Which of these 14 crystals that contain silicon has a Young's modulus of 147 GPa, within 10 GPa? We calculate the Young's modulus one candidate at a time with PET-OMAD-S in UPET. For each candidate, the volume per atom is known from calculations done before. The values are:

```
candidate    structure  volume per atom (Å³)
TiTa2MoSi4        Pmm2                15.001
LaNi2Si2        I4/mmm                15.836
NbNiRuSi2        I-4m2                13.651
WMoSi2Ge2         P4mm                14.083
HfTiSi2Ge2          C2                15.657
SiGe4Sn8Pb3       P3m1                31.692
SrCaSi4           P2/c                21.009
Si7Ge            P-43m                20.316
HfSi2SnO8         Cmmm                10.023
Si2Ge3Pb        Pmn2_1                24.207
HfTi2Ta2Si5        R3m                16.658
SiGe4Sn3         P-43m                26.508
Ti2WSi3Ge3          C2                14.375
Ta6SiC5           C2/m                11.872
```

In earlier results for crystals that contain silicon, those with a larger volume per atom have tended to show a lower Young's modulus, and we use that to choose the next candidate.

We began with Ta6SiC5, whose Young's modulus comes out at 377 GPa. That is too high, so we moved to a crystal with a larger volume per atom: Si2Ge3Pb, at 24.207 Å³. It gives 79 GPa. Drawing a straight line through the two latest results, the target should sit at a volume per atom of roughly 21.392 Å³. Among those left, SrCaSi4 is nearest at 21.009 Å³. Its result is 92 GPa. The value is too low, so we went for LaNi2Si2, which has a smaller volume per atom of 15.836 Å³. It gives 150 GPa. With that, we have found the crystal we wanted, and no further candidates need checking.